We have 11 crystals that contain gallium and want one with a shear modulus of 13.01 GPa, give or take 1.00 GPa. Each candidate gets its own PBE+D3(BJ) calculation in VASP.

Earlier calculations already give the mean nearest-neighbour distance of each candidate, listed below.

```
candidate             mean nearest-neighbour distance (Å)
GaInS2 (Pm)                                         2.379
GaTlSeS (P3m1)                                      2.544
GaIn3TeSe3 (P3m1)                                   2.655
GaAs (zinc blende)                                  2.460
Cs2GaTlF6 (Fm-3m)                                   2.283
GaBP2 (R3m)                                         2.066
GaInTeSe (P-3m1)                                    2.638
Al2GaB3P3N3 (P-62m)                                 1.826
Al2GaB3As3N3 (P-62m)                                1.882
GaInSe2 (P-3m1)                                     2.572
GaS (R-3m)                                          2.343
```

Earlier data on crystals that contain gallium suggest that the mean nearest-neighbour distance and the shear modulus move apart: a larger mean nearest-neighbour distance mostly comes with a lower shear modulus. The choice of candidates follows this.

Al2GaB3P3N3 goes first, with a shear modulus of 47.18 GPa. Too high. We turn to Cs2GaTlF6, whose mean nearest-neighbour distance is larger at 2.283 Å, and obtain 13.57 GPa. That matches the target of 13.01 GPa, and the search ends after two runs.